### Locating the biaxial strain in the (0001) plane that gives MoS2 (P6_3/mmc) a chosen strain normal to the plane

Target: a strain normal to the plane of 0.497 % for MoS2 (P6_3/mmc), within 0.100 %. The setting varied is biaxial strain in the (0001) plane, and each run uses PBE+D3(BJ) in VASP. Runs can be performed only at -3, -1.5, +1.5 and +3 %.

First run: 1.069 % at -3 %. Current value: too high. As a crystal that is stretched in a plane usually gets thinner across it, the search turns to -1.5 %, which returns 0.526 %. This is within the tolerance, so the search ends.